Biaxial strain in the (110) plane required for a target density in Cr3Si (Pm-3n)

This memo describes a search for the biaxial strain in the (110) plane at which Cr3Si (Pm-3n) has a density of 6.458 g/cm³, within 0.020 g/cm³. Each run is a calculation with PET-OMat-S in UPET. The available settings are limited to -2, -1, 0, +1 and +2 %, and no runs are possible between or beyond them.

At 0 %, the first calculation gives 6.648 g/cm³.

The value so far is too high. Since stretching a crystal usually lowers its density, the next run moves to +1 %, which gives 6.558 g/cm³.

Drawing a straight line through the last two results gives about +2.1 % for the target. The closest setting that can be run is +2 %. It gives 6.466 g/cm³.

With this result inside the tolerance, the search for 6.458 g/cm³ is complete after three runs.